**Setting the band gap of SiC (P-6m2) by strain along [1-100] under uniaxial stress**

Which strain along [1-100] under uniaxial stress gives SiC (P-6m2) a band gap of 2.32 eV? A deviation of up to 0.01 eV is accepted. The band gap is calculated with LAK in VASP. The geometries come from an earlier relaxation with r2SCAN+rVV10. The choice of setting is limited to -2, -1, 0, +1 and +2 %.

The first setting tried is 0 %. It yields 2.29 eV.

The result lies below the target. Which way to move is not yet clear, so a second run follows at -1 %. It gives 2.32 eV. That is within the tolerance, so no further run is needed. Total: two runs.